The aim is to find, among 10 crystals that contain tantalum, one with a mean nearest-neighbour distance of 2.212 Å, to within 0.030 Å. The mean nearest-neighbour distance is calculated with LDA in SIESTA, one candidate at a time.

Listed below is the mean atomic mass of each candidate, known beforehand.

\begin{tabular}{lrr}
\hline
candidate & structure & mean atomic mass (u) \\
\hline
Rb2TaNbO6 & Fm-3m & 54 \\
TaNbW2As8 & Cm & 103 \\
TaNb2W2 & I4/mmm & 147 \\
Ta2VN3 & P-6m2 & 76 \\
TaNb2CN2 & P-6m2 & 68 \\
TaMo & P4/nmm & 138 \\
TaNbC2 & Pmm2 & 74 \\
Ta2NbGe6 & C222 & 99 \\
Cs2RbTaO8 & I-42m & 55 \\
TaVO5 & P2/m & 45 \\
\hline
\end{tabular}

The choice is guided by earlier results for crystals that contain tantalum: where the mean atomic mass is higher, the mean nearest-neighbour distance is mostly larger too.

First comes TaNbW2As8. Its mean nearest-neighbour distance is 2.567 Å.

The last result is too high, so a crystal with a lower mean atomic mass comes next: TaNbC2, at 74 u. It gives 2.237 Å.

The search ends with TaNbC2: 2.237 Å, within tolerance, after two runs.